## Effect of biaxial strain in the plane normal to [001] on the volume per atom of BN (zinc blende)

This section determines the biaxial strain in the plane normal to [001] at which BN (zinc blende) has a volume per atom of 5.82 Å³, within 0.02 Å³, using PBE in the unnamed plane-wave code. Runs are restricted to -1.5, 0, +0.5 and +2 %, and no intermediate settings can be computed.

A first run at 0 % results in 5.95 Å³.

So far the value is too high. Since stretching a crystal usually gives it more volume, the next setting lies on the side that corrects this, and -1.5 % gives 5.81 Å³. The target of 5.82 Å³ is met within the tolerance, and no further runs are needed.